We want to find the biaxial strain in the (10-10) plane at which the mean nearest-neighbour distance of Pb2SeS (R-3m) comes to 3.0396 Å, to within 0.0006 Å, using PBE calculations in VASP 6.6.1. We can run the calculation at -1.2, 0, +1.2 and +2.4 %, but not at settings between these values.

The first run, at 0 %, gives 3.0368 Å. Our current value was too low. Physics helps here: stretching a crystal usually moves its atoms apart. That fixes the side of the next setting, +2.4 %, and the run there gave 3.0394 Å. That result falls inside the tolerance, and the search ends after two runs.